## Screening crystals of space group P-6m2 for a target volume per atom

The task is to identify, among 13 crystals of space group P-6m2, one with a volume per atom of 15.9 Å³ within 0.3 Å³. Calculations with EAM in LAMMPS 22 Jul 2025 are carried out for one candidate at a time. The known values of mean atomic mass for the candidates are collected in the table below.

| candidate | mean atomic mass (u) |
|---|---|
| AgAu2Pd | 152.06 |
| CoAg3 | 95.64 |
| TiTa | 114.41 |
| Co3Ni3WMo | 79.08 |
| MgPb3 | 161.48 |
| FeCo2Ni | 58.10 |
| Ni6WMo | 78.99 |
| FeCo2Pd | 70.03 |
| FeNi2 | 57.74 |
| AlCu3 | 54.41 |
| FeCo2Pt | 92.20 |
| Fe2CoPt | 91.43 |
| TaCu6W | 93.26 |

For crystals of space group P-6m2, a higher mean atomic mass has mostly been accompanied by a larger volume per atom in earlier results. This relation is used to direct the search.

The first candidate is FeCo2Ni, whose volume per atom comes out as 11.1 Å³.

As the value is too low, the search moved to a higher mean atomic mass, taking FeCo2Pt (92.20 u). The outcome was 12.0 Å³.

The result lies below the target. Accordingly, TiTa was selected, whose mean atomic mass of 114.41 u is higher. Its calculation yielded 17.8 Å³.

A straight line through the last two results places the target at a mean atomic mass of about 107.13 u. Of the remaining candidates, CoAg3 comes nearest, at 95.64 u, and it gave 15.7 Å³.

As this agrees with the target of 15.9 Å³, the crystal in question is the one sought, found after four runs.